Setting the band gap of ScInCdO4 (R3m) by varying the pressure

Which pressure gives ScInCdO4 (R3m) a band gap of 1.356 eV, allowing 0.008 eV? The answer comes from calculations with PBEsol, run in SIESTA 5.4.2. Runs can only be done at 0, 2.5, 5, 7.5 and 10 GPa. Nothing in between is available.

At 0 GPa, the first calculation yields 1.242 eV. Run 1 was at an end of the available range. The value was too low. The search continues on the one remaining side. Setting 5 GPa gives 1.323 eV. Joining the last two results by a straight line gives about 7.0 GPa for the target. At 7.5 GPa, the nearest setting, the result is 1.361 eV. That is close enough to the target of 1.356 eV, so the search stops here after three runs.